Search among 10 films with (11-20) faces that contain selenium for a minimum direct gap of 0.928 eV, tolerance 0.050 eV. Method: PBEsol in VASP 6.6.1, one candidate per run.

Earlier runs already give the mean nearest-neighbour distance for all candidates. See the table.

```json
[
  {"candidate": "SnPb4Te4Se(11-20)", "crystal structure": "R3m", "film": "4.5 Å", "mean nearest-neighbour distance (Å)": 2.936},
  {"candidate": "ZnCd4Te4Se(11-20)", "crystal structure": "R3m", "film": "8.9 Å", "mean nearest-neighbour distance (Å)": 2.669},
  {"candidate": "ZnCdSeS(11-20)", "crystal structure": "R3m", "film": "6.1 Å", "mean nearest-neighbour distance (Å)": 2.357},
  {"candidate": "NaInSe2(11-20)", "crystal structure": "R-3m", "film": "6.0 Å", "mean nearest-neighbour distance (Å)": 2.686},
  {"candidate": "ScTlSe2(11-20)", "crystal structure": "R-3m", "film": "3.9 Å", "mean nearest-neighbour distance (Å)": 2.698},
  {"candidate": "SnPbSe2(11-20)", "crystal structure": "R-3m", "film": "8.5 Å", "mean nearest-neighbour distance (Å)": 2.786},
  {"candidate": "InAgSe2(11-20)", "crystal structure": "P3m1", "film": "4.3 Å", "mean nearest-neighbour distance (Å)": 2.518},
  {"candidate": "Pb5TeSe4(11-20)", "crystal structure": "R-3m", "film": "8.7 Å", "mean nearest-neighbour distance (Å)": 2.876},
  {"candidate": "Mg3HgSe2S2(11-20)", "crystal structure": "P3m1", "film": "6.2 Å", "mean nearest-neighbour distance (Å)": 2.457},
  {"candidate": "Zn5TeSe2S2(11-20)", "crystal structure": "R3m", "film": "4.0 Å", "mean nearest-neighbour distance (Å)": 2.324}
]
```

For films with (11-20) faces that contain selenium, earlier results show a trend: those with a larger mean nearest-neighbour distance mostly have a smaller minimum direct gap. The search uses this.

InAgSe2(11-20) is calculated first and gives 1.906 eV. The result is above target. We move to a larger mean nearest-neighbour distance and pick Pb5TeSe4(11-20) (2.876 Å). Result: 0.971 eV. This is the crystal that was looked for. The search ends after two runs.